Search over thickness of a film with (100) faces for a chosen mean nearest-neighbour distance in WMoSi2Ge2 (C2/m)

The aim is to find the thickness of a film with (100) faces at which the mean nearest-neighbour distance of WMoSi2Ge2 (C2/m) reaches 2.52 Å, to within 0.01 Å. The mean nearest-neighbour distance is calculated with PBEsol in Quantum ESPRESSO. Calculations are available only at the following settings: 4, 8, 12 and 16 Å.

A first calculation at 12 Å gives 2.59 Å. This is too high, and one run does not show which way to move, so a second run is made at 4 Å. It gives 2.52 Å. As this falls within the tolerance, the search is complete.